Which of 12 crystals of space group Pmn2_1 that contain boron has a maximum zone-centre phonon frequency without LO shift of 713.4 cm⁻¹ within 8.0 cm⁻¹ is determined by MACE-MPA-0 calculations in MACE, one candidate at a time. The table lists the known mean atomic mass of every candidate.

```
candidate  mean atomic mass (u)
InBAsP                    57.88
Mn2SiB                    37.19
CoPtB2                    68.91
MnCoB2                    33.87
SrMgB8                    19.84
ScNbB2                    39.87
CoNiB2                    34.81
Mn2GeB                    48.33
FeCoB2                    34.10
Mn2AlB                    36.92
Co2W2BP                   87.89
MnFeB2                    33.10
```

The choice is guided by earlier results for crystals of space group Pmn2_1 that contain boron: where the mean atomic mass is higher, the maximum zone-centre phonon frequency without LO shift is mostly lower.

We start with SrMgB8, which gives 933.5 cm⁻¹. To lower the result, InBAsP is chosen for its higher mean atomic mass of 57.88 u. It gives 460.6 cm⁻¹. A straight line through the last two points meets the target at a mean atomic mass of about 37.54 u, so Mn2SiB (37.19 u) is next. It gives 567.2 cm⁻¹. This is too low, so a crystal with a lower mean atomic mass is next: MnFeB2, at 33.10 u. It gives 709.6 cm⁻¹. With the target of 713.4 cm⁻¹ met within tolerance, this crystal ends the search. In total, four runs were made.